Which crystal, of 15 crystals of four elements, reaches a band gap of 5.212 eV, within 0.100 eV? Candidates are calculated singly with HSE06 in the unnamed code.

Known values of the formation energy, from earlier calculations:

```
candidate    structure  formation energy (eV/atom)
Ba2ZrPdO6        Fm-3m                     -2.4280
Ca2AlRuO6        Fm-3m                     -2.3734
MgSn2Pb2Se5       Imm2                     -0.6449
BaSr3Sb2O         I4mm                     -1.7248
LiGa3As2Se2      P-4m2                     -0.7428
Sr2ZnAsP        Cmc2_1                     -1.0744
ScGa2InS6         Imm2                     -0.9711
Li2Ga2Se3S          C2                     -1.0721
MnCoAuGe         F-43m                     -0.1659
Y2CdSiO6           R-3                     -2.8418
YAlCO           P6_3mc                     -1.7784
TiMnIrGe         F-43m                     -0.4069
Ga3CuP2Te2       P-4m2                     -0.4290
Ga3CuP2Se2       P-4m2                     -0.5686
ScTaPb2O6         I4/m                     -2.4117
```

For crystals of four elements, earlier results link a higher formation energy to a smaller band gap in most cases, which helps pick the next candidate. First: Li2Ga2Se3S. Result: 3.368 eV. That is too low, so the next candidate has a lower formation energy: Ca2AlRuO6, at -2.3734 eV/atom. It gives 1.766 eV. Ca2AlRuO6 breaks the rule of thumb by moving away from the target. The formation energy is not the only factor. The search continues from here. Since the value is too low, Y2CdSiO6 is tried next for its lower formation energy of -2.8418 eV/atom. It gives 5.223 eV. That matches 5.212 eV within the tolerance. The search stops after three runs.